Dependence of the minimum direct gap of AlP (wurtzite) on thickness of a film with (10-10) faces

Target: a minimum direct gap of 2.347 eV ± 0.010 eV for AlP (wurtzite). Parameter varied: thickness of a film with (10-10) faces. Method: r2SCAN, the unnamed code. Calculations can be carried out at the following settings only: 6.7, 10, 13.4 and 16.7 Å.

Starting at 6.7 Å, the calculation yields 2.597 eV. The first run used an end setting of the range and its result was too high, so only settings on one side remain. The next is 10 Å, which gives 2.347 eV. That lies within the tolerance, and no further runs are needed.